The biaxial strain in the (0001) plane that gives InAgO2 (R-3m) a chosen volume per atom

At which biaxial strain in the (0001) plane does the volume per atom of InAgO2 (R-3m) reach 14.88 Å³? A deviation of 0.02 Å³ is allowed. The runs use PBEsol in VASP. The settings at which a calculation may be performed are restricted to -1, -0.5, 0, +0.5 and +1 %.

The first result is 14.66 Å³. It comes from the run at 0 %. So far the result was too low. It is known that stretching a crystal usually gives it more volume. That pointed to +1 % as the next setting. The run gave 14.87 Å³. The target is 14.88 Å³, and this is within the tolerance. We stop here.